I look for a density of 7.057 g/cm³, within 0.100 g/cm³, among 10 crystals that contain sodium. Each candidate is calculated separately with PBE+D3 in CP2K 2026.2. Known mean atomic mass for all candidates:

| candidate | structure | mean atomic mass (u) |
|---|---|---|
| NaBi2 | cubic Laves | 147.0 |
| NaLaBiI | P4/mmm | 124.4 |
| Na7LiSe4 | P-43m | 40.3 |
| Na2CuAgI4 | P-42m | 90.6 |
| Na2Li2SeS3 | P3m1 | 29.4 |
| NaLuS2 | R-3m | 65.5 |
| NaInCl4 | C2/m | 46.6 |
| NaBiSe2 | P4/mmm | 97.5 |
| NaLiSe | half-Heusler | 36.3 |
| Na4Te6CO | P-62m | 73.8 |

Earlier results for crystals that contain sodium show that those with a higher mean atomic mass mostly have a higher density. I use this to choose candidates.

First candidate: Na4Te6CO. Result: 4.225 g/cm³. Too low a result was obtained, and the next candidate, NaBi2, was picked for its higher mean atomic mass of 147.0 u. Its result is 7.057 g/cm³. So this is the one, and I stop here.